It is to be determined at which thickness of a film with (001) faces the density of states near the Fermi level of LaTiGe2 (Cmcm) is 1.07 states/eV per atom, with a tolerance of 0.02 states/eV per atom. LDA calculations in CP2K are used for this. All calculations were performed on structures previously relaxed with PBEsol. Calculations can be carried out only at the following settings: 4.1, 6.2, 8.3 and 10.4 Å.

A first run was made at 6.2 Å, giving 1.25 states/eV per atom.

A second run at 10.4 Å was needed, because the value was too high and one run alone gives no direction. It yielded 1.03 states/eV per atom.

The target lies between the results at 6.2 Å and 10.4 Å, so 8.3 Å was tried next. It gave 1.08 states/eV per atom.

This agrees with the target of 1.07 states/eV per atom within the tolerance. The search is therefore completed, after three runs.